## Identifying one of the films with (11-20) faces with a specified surface energy

Among 16 films with (11-20) faces, a crystal with a surface energy of 0.60 J/m² is sought, within a tolerance of 0.10 J/m². Each candidate is calculated in turn, with r2SCAN in VASP 6.6.1. The mean nearest-neighbour distance of each candidate is known from earlier calculations and is listed below.

```
candidate         crystal structure    film  mean nearest-neighbour distance (Å)
Ca2N(11-20)                    R-3m   8.9 Å                               2.2868
TiAlN2(11-20)                  R-3m   7.2 Å                               1.9852
NiRu(11-20)                    R-3m   7.8 Å                               2.4710
SrAl2GaAs(11-20)               P3m1   4.2 Å                               2.6224
InNiAg(11-20)                  P3m1   4.4 Å                               2.6086
SrGeTeO6(11-20)                P312   5.1 Å                               1.8778
InAgSe2(11-20)                 P3m1   8.6 Å                               2.5617
CdHg2Te3(11-20)                P3m1   4.6 Å                               2.7633
CoNiSi3Ge(11-20)                R3m   7.6 Å                               2.3187
GeC5(11-20)                    P3m1   4.1 Å                               1.5255
MgS(11-20)                 wurtzite  10.1 Å                               2.3966
Y2C(11-20)                     R-3m   8.9 Å                               2.3413
MgTe(11-20)                wurtzite   6.8 Å                               2.7393
CsSbF6(11-20)                   R-3   3.8 Å                               2.0395
Zr2CN(11-20)                   R-3m   8.2 Å                               2.2126
ZrBeB(11-20)                  P-6m2   6.8 Å                               2.0755
```

In earlier work on films with (11-20) faces, crystals with a larger mean nearest-neighbour distance have mostly shown a lower surface energy. The next candidate is chosen with this in mind.

First, ZrBeB(11-20) was calculated, giving 3.00 J/m².

The result exceeds the target. The next candidate is therefore CdHg2Te3(11-20), whose mean nearest-neighbour distance is larger at 2.7633 Å. Its result was 0.15 J/m².

A linear estimate from the last two results placed the target at a mean nearest-neighbour distance of about 2.6547 Å. The nearest candidate left was SrAl2GaAs(11-20) (2.6224 Å), which gave 0.67 J/m².

The result matches the target of 0.60 J/m², so this is the crystal that was looked for. The search took three runs.